Sequential optB88-vdW calculations in SIESTA are used to identify, among 9 crystals that contain lanthanum, a crystal with a density of 6.8 g/cm³ within 0.1 g/cm³. Prior values of mean atomic mass for every candidate are given in the table below.

| candidate | mean atomic mass (u) |
|---|---|
| LaAlSi (P-6m2) | 64.7 |
| La2Cd3Pt3 (Amm2) | 150.0 |
| LaScIn2O6 (R3) | 51.0 |
| La2In8Ir (P4/mmm) | 126.2 |
| LaSiO (R-3m) | 61.0 |
| La3In4Ge (I4/mcm) | 118.6 |
| KLaHfTiO6 (Pm) | 50.0 |
| LaScO3 (R-3c) | 46.4 |
| LaScAl2O6 (P-3m1) | 33.4 |

Candidates are ordered using a trend found earlier for crystals that contain lanthanum, in which a higher mean atomic mass mostly goes with a higher density.

Starting with LaScIn2O6, the density is 6.1 g/cm³.

The result is too low. Next is a crystal with a higher mean atomic mass: LaAlSi, with 64.7 u. It gives 4.6 g/cm³.

For LaAlSi, the deviation from the target increased against expectation. Mean atomic mass alone does not determine the outcome. With the result too low, a candidate with a higher mean atomic mass is selected, namely La3In4Ge at 118.6 u. It yields 6.8 g/cm³.

As this result lies within tolerance of the target value, this crystal is the one sought.